Which of 10 films that contain cerium has a density of states near the Fermi level of 4.045 states/eV per atom, within 0.100 states/eV per atom? The density of states near the Fermi level is calculated for one candidate at a time with PBEsol in VASP. The table below lists the mean nearest-neighbour distance of each candidate, taken from earlier calculations.

<table>
<tr><th>candidate</th><th>crystal structure</th><th>film</th><th>mean nearest-neighbour distance (Å)</th></tr>
<tr><td>Ce2SO2(11-20)</td><td>P-3m1</td><td>3.9 Å</td><td>2.2809</td></tr>
<tr><td>CeZnSbO(100)</td><td>P4/nmm</td><td>8.2 Å</td><td>2.4171</td></tr>
<tr><td>Ce2AsP(11-20)</td><td>R-3m</td><td>4.1 Å</td><td>2.7261</td></tr>
<tr><td>CePt(110)</td><td>Cmcm</td><td>7.2 Å</td><td>2.8189</td></tr>
<tr><td>CeNi2Ge2(100)</td><td>I4/mmm</td><td>4.1 Å</td><td>2.3814</td></tr>
<tr><td>CeHfN2(110)</td><td>P4/mmm</td><td>4.8 Å</td><td>2.2296</td></tr>
<tr><td>Ce2AlFe2Si(100)</td><td>–</td><td>8 Å, Al at the surface</td><td>2.4263</td></tr>
<tr><td>CeTe(001)</td><td>rock salt</td><td>6.2 Å</td><td>3.1312</td></tr>
<tr><td>CeIr2Si2(100)</td><td>I4/mmm</td><td>4.1 Å</td><td>2.4224</td></tr>
<tr><td>CeNi2B2C(100)</td><td>I4/mmm</td><td>3.6 Å</td><td>1.8074</td></tr>
</table>

Earlier results for films that contain cerium show that those with a larger mean nearest-neighbour distance mostly also have a higher density of states near the Fermi level. This guides the choice of candidates.

First comes CeHfN2(110), whose density of states near the Fermi level comes out as 1.186 states/eV per atom. With the value below the target, CePt(110) is tried next for its larger mean nearest-neighbour distance of 2.8189 Å. The result is 4.043 states/eV per atom. Since the result falls within the tolerance of the target, this crystal is the answer and the search ends.